Mean nearest-neighbour distance of SnSe2 (single layer) as a function of biaxial strain in its plane

At which biaxial strain in its plane does the mean nearest-neighbour distance of SnSe2 (single layer) reach 2.771 Å, within 0.003 Å? PBEsol calculations in VASP answer this. Calculations are available only at 0, +1.5, +3 and +6 %.

Starting at 0 %, the run gives 2.710 Å. The current result is too low, and stretching a crystal usually moves its atoms apart. The search therefore moves to +3 %. This gives 2.742 Å.

A straight line through the last two runs reaches the target at about +5.7 %. The nearest available setting, +6 %, gives 2.773 Å. The result meets the target of 2.771 Å within the tolerance. The search is complete.

All runs described above are listed below in the order in which they were made.

| strain (%) | mean nearest-neighbour distance (Å) |
|---|---|
| 0 | 2.710 |
| 3 | 2.742 |
| 6 | 2.773 |